### The effective electron mass of crystals of space group R-3 that contain sulfur and the search for a specified value

The question addressed is which of 15 crystals of space group R-3 that contain sulfur reaches an effective electron mass of 0.348 mₑ, within 0.060 mₑ. The effective electron mass is obtained candidate by candidate from PBEsol calculations in VASP 6.6.1. The band gap of each candidate is known from earlier calculations and is listed below.

| candidate | band gap (eV) |
|---|---|
| Mg6WSO12 | 2.96 |
| AgPS2 | 1.47 |
| Li6InAuS4 | 1.30 |
| LaScB2S6 | 1.88 |
| Na6InAuS4 | 0.93 |
| ScCu3S3 | 0.93 |
| SICl | 1.32 |
| MgSiS3 | 1.51 |
| AgSbS2 | 0.33 |
| LaCu3S3 | 1.15 |
| MgGeS3 | 0.85 |
| LuScB2S6 | 1.56 |
| InAg6AuS4 | 0.53 |
| GaInS3 | 0.48 |
| LiNbS3 | 0.88 |

Since earlier results for crystals of space group R-3 that contain sulfur show a larger effective electron mass mostly where the band gap is larger, the candidates are chosen with this in view.

The search begins with GaInS3, which gives 0.073 mₑ.

Since the result is too low, the search moves to a larger band gap. The candidate MgGeS3, whose band gap is 0.85 eV, gives 0.473 mₑ.

This is too high, so a crystal with a smaller band gap is taken next. The choice is InAg6AuS4, with a band gap of 0.53 eV, and it gives 0.369 mₑ.

Accordingly, this is the crystal sought, and the search is concluded.